Aim of this experiment: find the biaxial strain in the (0001) plane that brings the density of Cr2N (P-31m) to 7.040 g/cm³ (tolerance 0.007 g/cm³). Method: PBEsol, as implemented in the unnamed plane-wave code. No settings other than -0.75, 0, +0.75 and +1.5 % can be used for a run.

At 0 %, the first calculation gives 6.994 g/cm³. Known from physics: stretching a crystal usually lowers its density. With the current value too low, the search moves to -0.75 % and obtains 7.040 g/cm³. The target is reached within the tolerance after two runs, and the search is complete.